The question here is which of 9 crystals that contain sodium has a band gap of 4.2 eV, within 0.2 eV. The band gap is calculated with PBEsol in VASP 6.6.1, for one candidate at a time.

As a starting point, the following table lists the formation energy for each candidate, as known from earlier calculations.

```
candidate,structure,formation energy (eV/atom)
NaTi2BiO6,P4mm,-2.5221
NaCu4Se4,P-3m1,-0.2991
CsRbNaScF6,F-43m,-3.3350
NaSr2AsCl2,P-6m2,-1.6103
Na3SbO3,I-43m,-1.5998
NaAlSi,P4/nmm,-0.0937
NaGaSO,P3m1,-0.9415
Cs3NaCl4,Pm-3m,-1.8763
NaLiGe2,Imm2,0.0967
```

Earlier results for crystals that contain sodium show that those with a higher formation energy mostly have a smaller band gap. This guides the choice among the candidates. Taking CsRbNaScF6 as the first candidate, we obtain a band gap of 7.1 eV. Since the result exceeds the target, we turn to a higher formation energy and take Cs3NaCl4, with -1.8763 eV/atom, which gives 4.1 eV. This is the crystal that was sought, and the search ends here.